### Dependence of the volume per atom of PdPtSiGe (Pm) on biaxial strain in the (001) plane

This search determines the biaxial strain in the (001) plane that brings the volume per atom of PdPtSiGe (Pm) to 16.115 Å³ (tolerance 0.009 Å³). Each run is a SevenNet-0 calculation in SevenNet. Runs are available only at 0, +0.5, +1 and +1.5 %.

Run 1 at 0 %: 16.002 Å³. The last result is too low. Given that stretching a crystal usually gives it more volume, the search continues with +0.5 %. The result there is 16.056 Å³. From the last two runs, a straight line places the target at roughly +1.05 %, so the nearest available setting, +1 %, is run next and gives 16.115 Å³. This is within the tolerance, and the search ends.